The aim is to find which of 11 crystals that contain magnesium has a band gap of 1.167 eV, within 0.100 eV. The band gap is calculated for one candidate at a time with RPBE in SIESTA. For each candidate, the formation energy is already known from earlier calculations and is shown in the table.

| candidate | structure | formation energy (eV/atom) |
|---|---|---|
| MgSnN2 | P3m1 | -0.1927 |
| MgPb3 | P-6m2 | -0.0056 |
| MgZnCd2O4 | Pm | -1.5778 |
| MgCd3Se2S2 | P3m1 | -0.8354 |
| MgSiN2 | P3m1 | -0.7642 |
| Mg3ZnO4 | P4/mmm | -2.3939 |
| MgO | wurtzite | -2.5915 |
| MgMnF4 | Cmmm | -3.1591 |
| MgZnO2 | P3m1 | -1.9805 |
| MgGeN2 | P3m1 | -0.3131 |
| MgZn3Cd2O6 | Cm | -1.4454 |

For crystals that contain magnesium, earlier results indicate that the band gap is mostly smaller when the formation energy is higher. This rule guided the next choice.

The first calculation is for MgO and gives 3.186 eV. The value is above the target, and MgSiN2, with a higher formation energy of -0.7642 eV/atom, is tried next. It gives 1.263 eV. This crystal is therefore the one that was looked for.